Which of 9 sheets that contain bismuth has an in-plane Young's modulus of 93.99 N/m, within 1.00 N/m? The in-plane Young's modulus is calculated with r2SCAN in VASP, one candidate at a time. Values of mean nearest-neighbour distance for the candidates are known from earlier calculations and are given in the following table.

| candidate | mean nearest-neighbour distance (Å) |
|---|---|
| BiSbTe3 | 3.06 |
| BiClO | 2.57 |
| BiBrO | 2.62 |
| BiIO | 2.70 |
| BiTeCl | 2.98 |
| SnBi2Te4 | 3.11 |
| BaBi2Te4 | 3.20 |
| PbBi2Te4 | 3.14 |
| Ge2Bi2S5 | 2.72 |

The selection was guided by earlier results for sheets that contain bismuth, according to which those with a larger mean nearest-neighbour distance mostly have a lower in-plane Young's modulus. The first candidate is BiIO. Its in-plane Young's modulus comes out as 89.62 N/m. Too low. Next is BiBrO, whose mean nearest-neighbour distance is smaller (2.62 Å). Result: 90.56 N/m. The value falls short of the target. A smaller mean nearest-neighbour distance is chosen, that of BiClO (2.57 Å), giving 93.76 N/m. The crystal sought is therefore this one. No further candidates were examined.